To find the pressure that brings the mean nearest-neighbour distance of Bi2O3 (P-3m1) to 2.3734 Å (within 0.0010 Å), I ran a series of PBE calculations with GPAW. For this one, runs can be done at 0, 1.5, 3 and 4.5 GPa and nowhere in between.

I started at 3 GPa, which gives 2.3821 Å. The value so far is too high. Since pressure usually brings the atoms closer together, the next setting to try is 4.5 GPa, and that gives 2.3735 Å. That meets the target within the tolerance, and the search ends here.